The biaxial strain in the (010) plane at which the in-plane stress of Zr2TiN3 (P2_1/m) reaches 4.48 GPa, within 1.00 GPa, is determined from calculations with PBEsol in CP2K. Runs are possible at -2, -1, +1 and +2 % only, and no other settings were considered.

At +2 %, a value of 9.45 GPa is obtained.

Because more stretching needs more tensile stress, and the current value is too high, the search was moved to +1 %. There, 4.95 GPa was obtained. This result meets the target within the tolerance. The search was accordingly concluded, two runs having been made in all.